### Searching crystals of space group P-6m2 for a target mean nearest-neighbour distance

To find a crystal among 11 crystals of space group P-6m2 with a mean nearest-neighbour distance of 2.328 Å to within 0.030 Å, sequential MACE-MPA-0 calculations were carried out in MACE.

Each candidate is listed below together with its known mean atomic mass.

| candidate | mean atomic mass (u) |
|---|---|
| In6SiS | 94 |
| KZn4PO3 | 42 |
| In2AuSn | 136 |
| WMoN2 | 77 |
| SnSiO4 | 35 |
| YFeNi3Cu | 64 |
| Nb4AlCdC2 | 67 |
| Ba3Te2Se | 124 |
| Ru3Mo | 100 |
| MgCo6P4 | 46 |
| MnZnSe2 | 70 |

Previous results on crystals of space group P-6m2 showed the mean atomic mass and the mean nearest-neighbour distance mostly rising together, those with a higher mean atomic mass having a larger mean nearest-neighbour distance. This guided the search.

We began with KZn4PO3, which gave 2.114 Å. Since the value fell short of the target, the next candidate was chosen with a higher mean atomic mass. The calculation for YFeNi3Cu (64 u) yielded 2.511 Å. A straight line through the last two results placed the target at a mean atomic mass of about 54 u. Of the remaining candidates, MgCo6P4 came closest, with 46 u, and gave 2.267 Å. The search terminated after three runs without identifying the wanted crystal. Its mean atomic mass was constrained by the results and the guiding rule to lie between 46 u and 64 u, yet the untried candidates all lay outside this range. The result closest to it was 2.267 Å, obtained for MgCo6P4.